Which of 11 films with (11-20) faces has an ionisation energy of 4.8 eV, within 0.1 eV? Candidates are calculated one at a time with PBE in GPAW.

We list the band gap of the candidates in the table below. The values are taken from earlier calculations.

```
candidate          crystal structure                     film  band gap (eV)
LiGaTe2(11-20)                     –  11 Å, Te at the surface           0.68
AlGaSbAs(11-20)                 P3m1                    8.4 Å           1.05
InAlN2(11-20)                   P3m1                    5.0 Å           0.66
LiHF2(11-20)                    R-3m                    6.1 Å           7.57
Si5Ge(11-20)                    P3m1          5.9 Å, H-capped           1.51
KNaCl2(11-20)                   R-3m                    8.5 Å           4.38
K2BrCl(11-20)                   R-3m                    4.6 Å           4.22
Zn2Hg2SeS3(11-20)               P3m1                    8.2 Å           1.34
MgCdS2(11-20)                   P3m1                    6.2 Å           2.54
MgCd2Te3(11-20)                 P3m1                    4.7 Å           2.20
GaSb(11-20)                 wurtzite                    8.8 Å           0.96
```

For films with (11-20) faces, earlier results link the band gap to the ionisation energy. Those with a larger band gap mostly have a higher ionisation energy. The search makes use of this trend. The first calculation, for KNaCl2(11-20), gives 6.1 eV. The result is above the target. A smaller band gap is chosen next: Si5Ge(11-20), with 1.51 eV, which gives 4.8 eV. This value is within the tolerance. The search ends with this crystal, after two runs.